TiSiO4 (P2): strain along [001] under uniaxial stress required for a given minimum direct gap

Calculations with PBE in VASP are used to find the strain along [001] under uniaxial stress at which the minimum direct gap of TiSiO4 (P2) equals 4.038 eV to within 0.004 eV. All structures were first relaxed with PBEsol and then used as input. Runs can only be made at the following settings: -3, -1.5, 0, +1.5 and +3 %.

A first run at +1.5 % gives a value of 4.024 eV. Since the value is too low and one run does not show the trend, the next run is at -1.5 %. Result: 4.049 eV. The last two runs, joined by a straight line, point to roughly -0.2 %. Run at 0 %: 4.039 eV. This is within tolerance of the target, and the search ends.